Calculations with PBEsol in the unnamed code determine which share of P replaced by As brings the lattice parameter a of GaPO4 (P3_121) to 4.9972 Å, within 0.0030 Å. For this search, runs are limited to 0, 33.3, 66.7 and 100 %.

At 66.7 %, the first calculation yields 4.9913 Å. The result falls short of the target, and one run gives no direction. The second run, at 100 %, yields 5.0062 Å. The search stops here without success. 4.9972 Å falls between the results for 66.7 % and 100 %, which are adjacent settings, and neither comes within the tolerance. The nearest value, 4.9913 Å, belongs to 66.7 %. Interpolating linearly gives about 80 % for the target.